The aim here is to find which of 9 crystals of the NiAs type has a density of states near the Fermi level of 0.33 states/eV per atom within 0.02 states/eV per atom, calculating the density of states near the Fermi level with PW91 in Quantum ESPRESSO for one candidate at a time.

Earlier calculations give the mean nearest-neighbour distance of every candidate, and these values are collected in the following table.

| candidate | mean nearest-neighbour distance (Å) |
|---|---|
| NbP | 2.54 |
| AlCu | 2.48 |
| CuSn | 2.63 |
| CuBi | 2.73 |
| NbS | 2.55 |
| NbN | 2.21 |
| BAs | 2.33 |
| NbC | 2.24 |
| SiC | 2.04 |

For crystals of the NiAs type, previous results indicate that the density of states near the Fermi level is mostly higher when the mean nearest-neighbour distance is larger, and the search made use of this.

The first calculation, for SiC, gives a density of states near the Fermi level of 0.12 states/eV per atom.

Being too low, the result leads to NbN, a candidate with a larger mean nearest-neighbour distance of 2.21 Å. Its calculation gives 0.21 states/eV per atom.

A straight line through the last two results puts the target at a mean nearest-neighbour distance of about 2.44 Å. Of the candidates left, AlCu comes nearest, at 2.48 Å, and it gives 0.43 states/eV per atom.

Drawing a straight line through the last two points gives a mean nearest-neighbour distance of roughly 2.36 Å for the target, and the nearest remaining candidate, BAs (2.33 Å), yields 0.32 states/eV per atom.

That matches 0.33 states/eV per atom within the tolerance, so this crystal is the one being looked for.